We calculate the Fermi velocity of 9 crystals with the Heusler structure that contain aluminium one by one with PW91 in GPAW until one reaches 2.3 ×10⁵ m/s within 0.1 ×10⁵ m/s.

The candidates and their mean nearest-neighbour distances, known from earlier calculations, appear in the table.

```
candidate,mean nearest-neighbour distance (Å)
AlNi2W,2.560
Mn2AlW,2.554
TiAl2Co,2.625
Al2CoRu,2.545
TiAlNi2,2.553
AlNi2Ge,2.525
NbMn2Al,2.597
Al2FeCo,2.480
LiAl2Co,2.543
```

Earlier results for crystals with the Heusler structure that contain aluminium show that those with a larger mean nearest-neighbour distance mostly have a lower Fermi velocity, and this guides the choice. First we calculate TiAlNi2 and obtain 3.1 ×10⁵ m/s. The result is too high, so we move to a crystal with a larger mean nearest-neighbour distance: Mn2AlW, with 2.554 Å. It gives 2.3 ×10⁵ m/s. The result identifies this crystal as the one sought, which completes the search.